The aim is a crystal with a formation energy of -2.254 eV/atom, within 0.080 eV/atom, chosen from 12 crystals of four elements. Candidates are calculated one by one with PBEsol in GPAW.

The table below lists the mean nearest-neighbour distance of every candidate, taken from earlier calculations.

```
candidate     structure  mean nearest-neighbour distance (Å)
HfTi2NbSi8           Pm                                2.514
Cs4Sn4BrCl11         Pm                                2.827
BaSrTi2O6        P4/mmm                                2.131
ScVAlAs          Pmn2_1                                2.563
RbKNiF6           F-43m                                2.043
Mg4Ag4BiSb3       P-43m                                2.799
Na4MnSN2         P4/mmm                                2.279
SnPbTeSe            R3m                                3.041
ZrTi3V2N6          Pmm2                                2.083
Zr2TiWSi4          Pmm2                                2.586
Ba2BiSbO6          C2/m                                2.175
Pb3TeSeS           P3m1                                3.032
```

Within crystals of four elements, earlier results point to a trend: the mean nearest-neighbour distance and the formation energy mostly increase together. I choose the next candidate with this in mind.

I start with Mg4Ag4BiSb3, whose formation energy comes out at -0.231 eV/atom. The result is too high. The next candidate should have a smaller mean nearest-neighbour distance, so I take RbKNiF6, with 2.043 Å, and obtain -2.217 eV/atom. That meets the target -2.254 eV/atom within the tolerance, so the search ends with this crystal.